Among 12 crystals that contain strontium, we look for a formation energy of −0.6389 eV/atom, within 0.1000 eV/atom. Calculations with r2SCAN in VASP handle one candidate at a time.

Earlier calculations already give the mean nearest-neighbour distance of each candidate. The table below lists them.

```
candidate,structure,mean nearest-neighbour distance (Å)
Sr3HfTi2O9,Cmmm,2.1129
Sr3P4,Fdd2,2.5831
SrSiO3,cubic perovskite,1.9829
Sr2ZrTiO6,P4/mmm,2.1511
Sr2TiPbO6,Amm2,2.0762
BaSrGe,half-Heusler,3.4046
SrTiO3,P6_3/mmc,2.0880
KSrNbSbO6,F-43m,2.1791
SrTiBi2O6,R32,2.0622
SrMg2Sb2,P-3m1,2.9785
SrHg2,P6/mmm,3.1037
BaSrO4,P4/mmm,1.8770
```

Earlier results for crystals that contain strontium show a pattern. Those with a larger mean nearest-neighbour distance mostly have a higher formation energy. That helps steer the search.

1. The search opens with SrTiO3. Its formation energy is −3.4505 eV/atom.
2. That is too low, so the next candidate should have a larger mean nearest-neighbour distance. The choice is SrHg2, whose mean nearest-neighbour distance is 3.1037 Å. It gives −0.5606 eV/atom.

That makes this crystal the answer. It took two runs to find it.